This search looked for the share of N replaced by S that brought the lattice parameter b of Zr2HfTi3N6 (Cm) to 3.15 Å, within 0.01 Å, using r2SCAN calculations in the unnamed code. The settings open to the runs were limited to 0, 4.17, 8.33 and 16.67 %.

At 0 %, the first result was 3.12 Å. Starting from an extreme setting gave a value that was too low. With every remaining setting on one side, 8.33 % was tried next, and the result was 3.17 Å.

A linear estimate from the last two runs put the target at about 5.0 %, so the next run was at 4.17 %, the closest setting available. It gave 3.15 Å. With 3.15 Å at 4.17 %, the target was met and the search stopped after three runs.

All runs described above are listed below in the order in which they were carried out.

| share replaced (%) | b (Å) |
|---|---|
| 0 | 3.12 |
| 8.33 | 3.17 |
| 4.17 | 3.15 |